The task: find among 12 crystals of space group R3m that contain carbon one whose density is 3.72 g/cm³, within 0.30 g/cm³. I worked through the candidates one at a time with PBEsol in the unnamed plane-wave code. The table gives the mean atomic mass of each candidate, which I knew beforehand:

```
candidate,mean atomic mass (u)
ZrTaNbVC4,58.0
AgCSN,41.5
TiCrCN,31.5
ZrHfCO,74.4
Si9C,26.5
TiNbCN,41.7
Ge4PbC5,55.8
Ti3CO8,23.6
TaMoCN,75.7
TiSiC2,25.0
V2AlC,35.2
NbVCS,47.0
```

Earlier results for crystals of space group R3m that contain carbon show that those with a higher mean atomic mass mostly have a higher density, and I used this to guide my choice.

First up is ZrHfCO, with a density of 10.17 g/cm³. The value is too high, so the next candidate has a lower mean atomic mass: V2AlC, at 35.2 u, giving 5.00 g/cm³. Fitting a straight line to the last two results suggests a mean atomic mass of about 25.5 u. The nearest remaining candidate, TiSiC2 with 25.0 u, gives 3.58 g/cm³. The result for TiSiC2 is 3.58 g/cm³, close enough to 3.72 g/cm³, after three runs in total.